At what strain along [0001] under uniaxial stress does the band gap of Y2ScAlO6 (R-3) reach 4.435 eV, within 0.020 eV? Calculations with PBEsol in VASP 6.6.1 answer this. The available settings are -1.6, -0.8, 0, +0.8 and +1.6 %. No others can be computed.

A first calculation at -0.8 % gives 4.288 eV. This is too low. With a single run the direction is unknown, so we test -1.6 % and get 4.206 eV. A straight line through the last two results points to +0.63 %. The nearest setting we can use is +0.8 %. It gives 4.447 eV. This is within the tolerance. The search ends.